We set out to find which pressure gives Mg2SiO4 (Pnma) a lattice parameter b of 6.016 Å, within 0.005 Å, by calculating with PET-OMat-S in UPET. The calculations can only be run at a fixed set of settings, however: 0, 1.5, 3, 4.5 and 6 GPa.

The first run, at 0 GPa, gives 6.043 Å. At this point the value is too high. It is well established that pressure usually shortens the lattice parameters, so 1.5 GPa is the sensible next step. It gives 6.018 Å. This falls within the tolerance of the target, and the search ends after two runs.